Matching a maximum zone-centre phonon frequency without LO shift within crystals of space group P4/mmm that contain ruthenium

We search 17 crystals of space group P4/mmm that contain ruthenium for a maximum zone-centre phonon frequency without LO shift of 404.8 cm⁻¹ within 10.0 cm⁻¹, running PET-OMat-S in UPET for one candidate after another. Earlier calculations give the following values of mean nearest-neighbour distance for the candidates.

```
candidate	mean nearest-neighbour distance (Å)
TaCo2Ru	2.64
NiAg2PtRu4	2.64
CoNiRu2	2.53
Co2RhRu	2.58
HfTaRu4Si4	2.47
TaRuC2	2.20
Al3AuRu2	2.60
Ga2PtRu	2.64
Hf2NiRu	2.77
Ga2IrRu	2.62
MnAlRu6	2.64
Ni2PdRuSi8	2.38
CuRuSi2	2.55
TaRhRu2	2.75
HfNbRu4Si4	2.48
NbRu	2.76
Co5NiRu2	2.50
```

For crystals of space group P4/mmm that contain ruthenium, earlier results link a larger mean nearest-neighbour distance to a lower maximum zone-centre phonon frequency without LO shift in most cases. This trend guides which candidate is tried next.

For TaRhRu2, the first candidate, the calculated maximum zone-centre phonon frequency without LO shift is 204.9 cm⁻¹.

The value falls short. CoNiRu2, with a smaller mean nearest-neighbour distance of 2.53 Å, is tried next and gives 231.3 cm⁻¹.

Since the value is too low, we choose Ni2PdRuSi8, whose mean nearest-neighbour distance is smaller at 2.38 Å. The result is 400.0 cm⁻¹.

With this result, the sought crystal is found and the search is complete.